The question for LiZnN (half-Heusler) is at which pressure its isotopically pure lattice thermal conductivity at 300 K reaches 34.6 W/(m K), within 0.8 W/(m K). We answer it with PBEsol calculations in Quantum ESPRESSO. We can run the calculations at 0, 5, 10 and 15 GPa and at no other settings.

At 0 GPa, the first result is 18.6 W/(m K). Run one was already at the end of the range, and the value was too low. That leaves one direction to go, so the next run used 5 GPa. Result: 23.5 W/(m K). A straight line through the last two runs reaches the target at about 16.3 GPa. The nearest available setting is 15 GPa, which gives 35.0 W/(m K). That is inside the tolerance, so the search stops here after three runs.